We want to find, among 11 crystals that contain oxygen, a crystal whose band gap is 5.744 eV, allowing 0.100 eV. The band gap is calculated for one candidate after another with PBE+D3(BJ) in SIESTA 5.4.2.

We already know the mean atomic mass of all candidates, as follows.

```
candidate	mean atomic mass (u)
GeO2 (P3_221)	34.88
MgZnO2 (I-42d)	30.42
ZnSn3O4 (Pmm2)	60.69
Ag2Bi2SO3 (Imm2)	89.22
Ba2AgIO6 (Fm-3m)	60.54
Na2SeO4 (Fddd)	26.99
MgZn2CdO4 (Pm)	41.43
BaSr2Sn3O9 (P-3m1)	54.18
SiP2O7 (P6_3/m)	20.20
CaSiO3 (R-3c)	23.23
MgZnCdS2O (Cmc2_1)	47.04
```

For crystals that contain oxygen, earlier results suggest that where the mean atomic mass is higher, the band gap is mostly smaller. That points us toward the next candidate. The search begins with CaSiO3, whose band gap turns out to be 3.622 eV. Since the value is too low, we pick a candidate with a lower mean atomic mass. That is SiP2O7, at 20.20 u, which yields 5.719 eV. The search is complete after two runs, since this crystal meets the requirement.